We seek the pressure at which PtS2 (CdI2 type) has a density of 8.04 g/cm³. A deviation of 0.10 g/cm³ is accepted. The density is calculated with PBE+D3(BJ), using the unnamed code. The choice of setting is limited. A run can be made at -2, -1, 0, 3, 7, 15, 30, 50, 75 and 100 GPa only.

At 75 GPa, the starting point, the value is 12.13 g/cm³. So far the result is too high. It is known that pressure raises the density. The search therefore moves to 50 GPa. The value there is 11.32 g/cm³. The value approached the target without reaching it. We therefore go on to 15 GPa, which yields 9.74 g/cm³. On a linear estimate, the target lies at about −22.7 GPa. The nearest setting we can use is −2 GPa. There the value is 7.56 g/cm³. A straight line through the two latest results suggests about 1.7 GPa. Since 3 GPa is the nearest setting, we run there. It gives 8.77 g/cm³. The last two runs define a straight line. It meets the target at roughly 0.0 GPa. The closest setting available is 0 GPa, with a result of 8.31 g/cm³. Since the target falls between the values at −2 GPa and 0 GPa, the next setting is −1 GPa. It yields 8.05 g/cm³. This lies within the tolerance of the target, so the search ends.